## Which of the crystals of space group P3m1 has the wanted effective electron mass

The question is which of 9 crystals of space group P3m1 has an effective electron mass of 0.47 mₑ, within 0.02 mₑ. We calculate the effective electron mass with PBE in VASP 6.6.1, one candidate at a time. So before starting, here is the band gap of each candidate, as found in earlier calculations.

```
candidate	band gap (eV)
In2Ag4BrCl5	1.5
ScAl2Ga3N6	2.4
CuScO2	1.3
Mg2Cd4TeS5	0.4
Zn5BeTeS5	1.1
YGa2B3N6	0.9
Al2In4As3P3	0.4
AlB3N4	3.6
ScAlO3	3.2
```

For crystals of space group P3m1, the band gap and the effective electron mass have mostly risen together in earlier results: a larger band gap, a larger effective electron mass. That tells us where to look next.

1. Let's begin with In2Ag4BrCl5. Its effective electron mass is 0.40 mₑ.
2. The value is below the target, so we move to ScAl2Ga3N6, with its larger band gap of 2.4 eV. It gives 0.23 mₑ.
3. The rule of thumb doesn't hold for ScAl2Ga3N6: the result got further from the target, so other things matter besides the band gap. We're under the target, so the next candidate should have a larger band gap. ScAlO3 has 3.2 eV, and it comes out at 0.46 mₑ.

This result falls within the tolerance, which makes this crystal the one being looked for.